I have 12 bromine-doped crystals to choose from and want one with a change in volume per atom of 4.53 %, within 0.20 %. The change in volume per atom is calculated with PBEsol in the unnamed plane-wave code, candidate by candidate.

The table shows the distance to the site's neighbours of the candidates, taken from earlier calculations.

| candidate | crystal structure | defect | mean distance to neighbours (Å) |
|---|---|---|---|
| BaSi2 | Pnma | Br-doped, cell of 24 atoms | 3.1742 |
| CaO | rock salt | Br-doped, cell of 32 atoms | 2.6419 |
| BeO | P4_2/mnm | Br-doped, cell of 64 atoms | 2.1309 |
| Mg2Cd3Te3Se2 | Cm | Br-doped, cell of 30 atoms | 2.8736 |
| Mg4TeS3 | Pm | Br-doped, cell of 32 atoms | 2.7771 |
| HfNb3O6 | R-3 | Br-doped, cell of 40 atoms | 2.6189 |
| Cu2AgPS4 | Pmn2_1 | Br-doped, cell of 32 atoms | 2.6032 |
| Ag2GeS3 | Cmc2_1 | Br-doped, cell of 48 atoms | 2.5323 |
| AlCuSe2 | I-42d | Br-doped, cell of 32 atoms | 3.1475 |
| Ag5PS4Cl2 | Amm2 | Br-doped, cell of 36 atoms | 2.6774 |
| In2CuAsSe2 | I-4m2 | Br-doped, cell of 30 atoms | 2.8282 |
| Sc2S3 | Fddd | Br-doped, cell of 40 atoms | 2.7731 |

Within bromine-doped crystals, the earlier data show that a larger distance to the site's neighbours usually means a smaller change in volume per atom. This guides which crystal I look at next.

My first calculation is for Br-doped HfNb3O6, and it gives 2.07 %. To bring the value up, I go to a crystal with a smaller distance to the site's neighbours: Br-doped BeO (2.1309 Å). It gives 4.58 %. This is the crystal I was looking for, so the search ends here.